To find which of 11 crystals with the rock-salt structure reaches an isotopically pure lattice thermal conductivity at 300 K of 9.71 W/(m K) within 0.60 W/(m K), the candidates are calculated in turn with PBEsol in Quantum ESPRESSO.

For each candidate, the Debye temperature is already known from previous calculations and is listed below.

| candidate | elastic Debye temperature (K) |
|---|---|
| SrO | 440.15 |
| SrSe | 267.16 |
| NaCl | 313.36 |
| CaSe | 336.33 |
| SrTe | 210.78 |
| SrS | 336.51 |
| BaTe | 175.83 |
| CaS | 463.65 |
| MgS | 574.09 |
| ZnO | 495.19 |
| PbS | 229.41 |

The choice of candidates is guided by earlier results for crystals with the rock-salt structure: there, a higher Debye temperature mostly comes with a higher isotopically pure lattice thermal conductivity at 300 K. The first calculation is for CaSe. Its isotopically pure lattice thermal conductivity at 300 K comes out as 16.38 W/(m K). Because the value is too high, the search turns to SrTe, which has a lower Debye temperature (210.78 K). The calculation gives 9.64 W/(m K). With this result inside the tolerance, the crystal is identified, and the workflow stops after two runs.